## Which of the crystals that contain tellurium has the wanted effective electron mass

Among 11 crystals that contain tellurium, find one with an effective electron mass of 0.14 mₑ to within 0.01 mₑ. Each candidate needs its own r2SCAN calculation in the unnamed code. We start from known values. Earlier calculations give the band gap listed here for each candidate.

| candidate | band gap (eV) |
|---|---|
| Zn3Be2Te3Se2 (R3m) | 1.375 |
| Cd6TeSe2S3 (Cm) | 0.945 |
| BeCu2GeTeSe3 (P1) | 0.382 |
| K2AlInTe4 (I-42m) | 1.697 |
| Th2TeN2 (I4/mmm) | 2.035 |
| Mg4BeCdTe6 (Cm) | 2.796 |
| NaCuTe (P4/nmm) | 1.232 |
| Ag3Te2C3SN3 (Cm) | 2.267 |
| MgCd4Te4S (Cm) | 1.353 |
| Mg3TeS2 (P3m1) | 1.938 |
| Pb8Te4Se3S (I4/mmm) | 0.374 |

Earlier results for crystals that contain tellurium show a pattern. Those with a larger band gap mostly have a larger effective electron mass. This guides our choice. We begin with Cd6TeSe2S3. It gives 0.12 mₑ. That is too low. So we pick a crystal with a larger band gap: NaCuTe, whose band gap is 1.232 eV. It gives 0.14 mₑ. This crystal meets the target of 0.14 mₑ. The search is complete.